Which of 9 crystals that contain lead has a minimum direct gap of 1.10 eV, within 0.06 eV? The minimum direct gap is calculated with r2SCAN in VASP 6.6.1, one candidate at a time. Before the property calculations, each structure was relaxed with PBEsol.

The table gives the known mean atomic mass of every candidate.

| candidate | structure | mean atomic mass (u) |
|---|---|---|
| LaNbPb2O6 | Fm-3m | 74 |
| Hg2Pb2TeSe3 | Pm | 148 |
| PbZrO3 | P4mm | 69 |
| Pb3SeS2 | P-3m1 | 127 |
| Zr2SnPbO6 | P4/mmm | 60 |
| HfTa2PbSe8 | Cm | 115 |
| Ge3Pb5O8 | Imm2 | 86 |
| ZrTi2Pb3O9 | P4/mmm | 64 |
| Sr2HfPbO6 | Pmm2 | 66 |

Guide for the choice: in earlier results for crystals that contain lead, the minimum direct gap was mostly smaller where the mean atomic mass was higher.

Zr2SnPbO6 comes first and gives 2.43 eV. Above the target. Next is HfTa2PbSe8, whose mean atomic mass is higher at 115 u, with a result of 0.81 eV. The result is below the target. We move to a lower mean atomic mass and take Ge3Pb5O8 (86 u), which gives 1.31 eV. Outcome after three runs: no hit. The expected range for the mean atomic mass is 86 u to 115 u, and no candidate left untried lies in it. The value for Ge3Pb5O8 came closest, at 1.31 eV.